## Crystals of space group R3 that contain oxygen: selection by band gap

The band gap of 10 crystals of space group R3 that contain oxygen is calculated one by one with PBEsol (VASP) until one reaches 3.274 eV within 0.100 eV.

Earlier calculations give the following formation energy for the candidates.

```
candidate    formation energy (eV/atom)
Zr2CoNiO6                       -2.2486
AlIn3O6                         -1.9936
Fe2SnPbO6                       -1.3353
LaFe2RuO6                       -1.7094
Lu3Al4InO12                     -3.1128
Li2HfTeO6                       -2.2609
TiAlGa2O6                       -2.4361
Y3Al4InO12                      -3.0016
MnAlBi2O6                       -1.8149
SiGeSn2O6                       -1.9446
```

The choice of candidates relies on earlier results for crystals of space group R3 that contain oxygen, in which a higher formation energy has mostly come with a smaller band gap.

1. Run 1, Li2HfTeO6: band gap 3.145 eV.
2. Below target, so lower formation energy next: TiAlGa2O6, formation energy -2.4361 eV/atom, gives 0.000 eV.
3. Against the heuristic: TiAlGa2O6 is further from the target. Formation energy is not all that counts. Continuing. To bring the result up, Lu3Al4InO12 is calculated next, with a lower formation energy of -3.1128 eV/atom. It gives 3.229 eV.

This is the crystal sought. Search closed.